For HfO2 (P2_1/c), we look for the biaxial strain in the (001) plane that gives a density of 10.19 g/cm³, accepting a deviation of 0.02 g/cm³. The runs are done with UPET at the PET-MAD-S 1.6 level. For this question, only the settings -1.2, 0, +1.2 and +2.4 % are open to us in the runs.

Run 1 is made at +1.2 %. Result: 9.94 g/cm³. Known from physics: stretching a crystal usually lowers its density. With the current value too low, the search moves to 0 % and obtains 10.07 g/cm³. The last two runs, joined by a straight line, point to roughly −1.1 %. At −1.2 %, the nearest setting available, the result is 10.20 g/cm³. That is close enough to the target, and no further run is needed.